At which thickness of a film with (001) faces does the density of states near the Fermi level of Fe2Si (I4/mmm) reach 1.150 states/eV per atom, within 0.010 states/eV per atom? LDA calculations in SIESTA are used to find out. The structures had been relaxed with PBEsol before these calculations. Runs are available only at 4.4, 8.8, 13.2 and 17.6 Å.

At 8.8 Å, the starting point, the result is 1.072 states/eV per atom. Below target. A second point at 4.4 Å is needed to see the direction and gives 1.156 states/eV per atom. The value falls inside the tolerance, and the search ends here.